## Biaxial strain in the (001) plane needed for a chosen band gap in CaF2 (fluorite)

Which biaxial strain in the (001) plane brings the band gap of CaF2 (fluorite) to 6.502 eV? We accept results within 0.040 eV. Each run is done with VASP at the PBEsol level. Runs can be done at 0, +1.5, +3 and +4.5 % and nowhere else. Any answer has to come from one of these settings.

The search begins at 0 %, with a result of 7.204 eV.
Run one sat at the edge of the available settings. The value it gave was too high. So the search can only move one way from here. Next up is +1.5 %, which gives 6.980 eV.
A straight line through the last two points hits the target near +4.7 %. Running at +4.5 %, the closest setting, gives 6.499 eV.
The result falls within the tolerance. The search is done, with three runs in total.

Below is a record of each run. The first row is the first run made.

```
strain (%)  band gap (eV)
0                   7.204
1.5                 6.980
4.5                 6.499
```